### Finding the strain along [0001] under uniaxial stress at which Mn2NiCuSb2 (R3m) reaches a target volume per atom

Using PBEsol in VASP, I look for the strain along [0001] under uniaxial stress at which Mn2NiCuSb2 (R3m) reaches a volume per atom of 17.078 Å³, within 0.010 Å³. The settings I can compute are limited to -1.6, -0.8, 0, +0.8 and +1.6 %.

My first run is at +1.6 %. It gives 17.317 Å³. Result so far: too high. It is known that stretching a crystal usually gives it more volume, which points to +0.8 %. That run gives 17.256 Å³. Fitting a straight line to the last two runs, I expect the target near -1.53 %. The run at -1.6 %, the nearest option, gives 17.076 Å³. This result lies within the tolerance of the target, and I stop after three runs.